### Finding the pressure that gives LaLuO3 (R-3c) the right lattice parameter a

At what pressure does LaLuO3 (R-3c) arrive at a lattice parameter a of 5.8526 Å, give or take 0.0070 Å? The search below answers this with MACE-MPA-0 calculations in MACE. Because runs can only be performed at 0, 4, 8, 12 and 16 GPa, the question comes down to choosing among these settings.

The first run, at 0 GPa, gives 5.9528 Å. So far the result is too high. Physics offers a guide here: pressure usually shortens the lattice parameters. Following that hint, the next run uses 4 GPa and yields 5.9147 Å. A linear estimate from the last two runs points to roughly 10.5 GPa, so the next run uses the nearest available setting, 12 GPa, and yields 5.8502 Å. This result is close enough to the target of 5.8526 Å, and the search stops.